Search among crystals that contain vanadium for a target density

Among 13 crystals that contain vanadium, one with a density of 2.262 g/cm³, within 0.300 g/cm³, was sought. Candidates were calculated one after another with PBE in CP2K 2026.2.

The candidates and their known mean atomic masses are listed below.

| candidate | structure | mean atomic mass (u) |
|---|---|---|
| ZrHfVN3 | Imm2 | 60 |
| VBO4 | I-4 | 21 |
| V2CdO6 | C2/m | 34 |
| TaV2 | cubic Laves | 94 |
| VAlS4 | Cmmm | 34 |
| NbVBC | P3m1 | 42 |
| K6NbVSe8 | R3 | 63 |
| LuVO4 | I4_1/a | 48 |
| VWCO | R3m | 66 |
| TaVSe5 | I4mm | 90 |
| VWO5 | I4mm | 45 |
| TaVAl2O8 | P2 | 34 |
| VAl3 | I4/mmm | 33 |

Among crystals that contain vanadium, a higher mean atomic mass had mostly gone with a higher density in earlier results. The search used this as a guide, within crystals that contain vanadium only. The first candidate was V2CdO6, with a calculated density of 3.870 g/cm³. Too high. A lower mean atomic mass was sought, and VBO4, at 21 u, gave 2.322 g/cm³. The match was found here, after two runs.